In this section I try to find which of 16 crystals of three elements has a formation energy of -0.59 eV/atom to within 0.09 eV/atom, calculating the formation energy of one candidate after another with LDA in SIESTA 5.4.2.

For each candidate, the mean atomic mass is already known, as shown in the table below.

| candidate | mean atomic mass (u) |
|---|---|
| ZrTiS4 (P-4m2) | 45 |
| TiSeS (P2_1/m) | 53 |
| TiSnF6 (Fm-3m) | 35 |
| In2SiS (R3m) | 72 |
| VCu4O4 (I-4) | 41 |
| ZnSnO2 (P4/nmm) | 54 |
| TiSnSe4 (P2_1/m) | 80 |
| BaGa3Au2 (P-3m1) | 123 |
| CdPb4Se5 (I4/mmm) | 134 |
| NbSbCl (R3m) | 83 |
| NiRu2Si6 (Immm) | 48 |
| TaPO4 (Cmmm) | 46 |
| CaSbO3 (cubic perovskite) | 42 |
| SrGa2Ir3 (P6/mmm) | 134 |
| Sc2Ni2Sn (P4/mbm) | 65 |
| Ta2SiGe (Pmmm) | 116 |

Earlier results for crystals of three elements show that those with a higher mean atomic mass mostly also have a higher formation energy, and this trend was used to guide the choice of candidates.

The first candidate is TiSnF6, whose formation energy comes out as -3.23 eV/atom.

As this is too low, a crystal with a higher mean atomic mass was needed, so CdPb4Se5 (mean atomic mass of 134 u) came next and gave -0.55 eV/atom.

Since this result lies within the tolerance, this crystal is the one being looked for, and the search was complete after two runs.